## The biaxial strain in its plane at which ZnBi2Te4 (single layer) reaches the wanted mean nearest-neighbour distance

To find the biaxial strain in its plane at which ZnBi2Te4 (single layer) has a mean nearest-neighbour distance of 3.0170 Å (within 0.0020 Å), I did a series of PBE runs with VASP. The set-up only allows runs at 0, +1.2, +2.4 and +3.6 %, so I can't check any intermediate values.

A first calculation at 0 % came out at 3.0042 Å. So far the value had come out too low. As stretching a crystal usually moves its atoms apart, the sensible next step was +1.2 %, and that run gave 3.0171 Å. That falls within the tolerance, so no further runs were needed. Exactly 3.0170 Å would, by interpolation between the runs, correspond to about +1.19 %.